### Adjustment of share of Al replaced by In to meet a Debye temperature specification for AlN (zinc blende)

To find the share of Al replaced by In that brings the Debye temperature of AlN (zinc blende) to 671 K (within 30 K), a series of PBEsol calculations was run in the unnamed code. Only the following settings can be checked: 0, 25, 50, 75 and 100 %.

At 100 %, the starting point, the result is 369 K. The first run used the setting at one end of the range, and its value came out too low. Only settings on one side remain, so 50 % is next. It gives 536 K. A straight line through the last two runs reaches the target at about 10 %. The nearest available setting is 0 %, which gives 914 K. Drawing a straight line through the last two results puts the target near 32 %. At 25 %, the nearest setting available, the result is 676 K. This lies within tolerance of the target of 671 K, and the search ends after four runs.

For reference, the runs are tabulated here in the sequence in which they were carried out.

```
share replaced (%)	elastic Debye temperature (K)
100	369
50	536
0	914
25	676
```